This search goes through 16 crystals of three elements to find one with a minimum direct gap of 1.4 eV, within 0.2 eV. The minimum direct gap is calculated for one candidate at a time, using PW91 in VASP. All geometries were relaxed with PBEsol beforehand.

We already have the mean atomic mass for each candidate, so we list it here:

<table>
<tr><th>candidate</th><th>mean atomic mass (u)</th></tr>
<tr><td>Si2N2O (Cmc2_1)</td><td>20.0</td></tr>
<tr><td>Na2Li3F5 (I4/mmm)</td><td>16.2</td></tr>
<tr><td>Mg2Zn3Te5 (Imm2)</td><td>88.3</td></tr>
<tr><td>Mg2Hg3Te5 (Imm2)</td><td>128.8</td></tr>
<tr><td>ZrSi2O6 (C222)</td><td>27.0</td></tr>
<tr><td>CdHgS2 (P3m1)</td><td>94.3</td></tr>
<tr><td>Mg2Cd3Te5 (Imm2)</td><td>102.4</td></tr>
<tr><td>NbVO5 (Cm)</td><td>32.0</td></tr>
<tr><td>ZrTiO4 (P2_1)</td><td>33.8</td></tr>
<tr><td>Zn4SiS6 (Cc)</td><td>43.8</td></tr>
<tr><td>Zr3HfO8 (R-3m)</td><td>48.3</td></tr>
<tr><td>ZnCdSe2 (P3m1)</td><td>83.9</td></tr>
<tr><td>HgSO4 (Pmn2_1)</td><td>49.4</td></tr>
<tr><td>SiGeO4 (P2_1/c)</td><td>27.5</td></tr>
<tr><td>AlIn2P3 (Imm2)</td><td>58.3</td></tr>
<tr><td>ScAlO3 (R3c)</td><td>24.0</td></tr>
</table>

For crystals of three elements, earlier results suggest that the mean atomic mass and the minimum direct gap tend to move in opposite directions: a higher mean atomic mass mostly means a smaller minimum direct gap. That guides which candidate to try.

The first candidate, Zn4SiS6, gives 1.7 eV.

To bring the value down, we choose a crystal with a higher mean atomic mass, namely HgSO4 (49.4 u). The result is 2.0 eV.

For HgSO4, the value went the wrong way despite the rule of thumb. Clearly the mean atomic mass does not tell the whole story, but we keep going. To bring the value down, we choose a crystal with a higher mean atomic mass, namely AlIn2P3 (58.3 u). The result is 1.4 eV.

This crystal meets the target of 1.4 eV within the tolerance, and the search ends.